We looked for the strain along [0001] under uniaxial stress that brings the minimum direct gap of LuSc3Al2Ga2O12 (R3) to 4.280 eV, with a tolerance of 0.010 eV, using PBEsol in VASP. We did not relax the structures in this step. They had already been relaxed with PBE. The runs were limited to -1.2, 0, +1.2 and +2.4 %, so no other settings were available to us.

We started at 0 % and got 4.340 eV. This is too high, and one run cannot tell us which way to go, so we tried +2.4 % next. It gives 4.146 eV. A straight line through the last two runs reaches the target at about +0.7 %. The nearest setting we can use is +1.2 %, and it gives 4.282 eV. That is within the tolerance, so the search stops here.